Mean nearest-neighbour distance of Ti4WC5 (R-3m) as a function of strain along [0001] under uniaxial stress

The aim is to find the strain along [0001] under uniaxial stress at which the mean nearest-neighbour distance of Ti4WC5 (R-3m) reaches 2.1764 Å, within 0.0007 Å. This is determined from PBE calculations in VASP. The available settings are limited to 0, +1.2, +2.4 and +3.6 %.

Starting at 0 %, the result is 2.1630 Å. The next run uses +1.2 % and gives 2.1672 Å. It was chosen because the value so far is too low and stretching a crystal usually moves its atoms apart.

A linear estimate based on the last two runs gives roughly +3.8 %. The next run uses +3.6 %, nearest to that, and yields 2.1763 Å. The result lies close enough to the target of 2.1764 Å, so no further run is needed.